### Finding the biaxial strain in its plane at which GaS (single layer) reaches a chosen maximum zone-centre phonon frequency without LO shift

Using SIESTA 5.4.2 with LDA, several runs were made to find the biaxial strain in its plane at which GaS (single layer) has a maximum zone-centre phonon frequency without LO shift of 365 cm⁻¹, allowing a difference of 1 cm⁻¹. Calculations can only be carried out at the following settings: 0, +1.2, +2.4 and +4.8 %.

The value at +4.8 %, the first setting tried, is 345 cm⁻¹. Since the first result was too low and it came from the setting at the very end of the range, the search had to move in the only direction left. This led to +2.4 %, which gave 361 cm⁻¹.

The last step went the right way but not far enough, so the next run goes further, to +1.2 %. This gives 368 cm⁻¹. Between +1.2 % and +2.4 % there are no further settings to try, and the target of 365 cm⁻¹ lies between their results without either being within the tolerance. The closest result is 368 cm⁻¹, obtained with +1.2 %. A straight line between the two points crosses the target at about +1.7 %.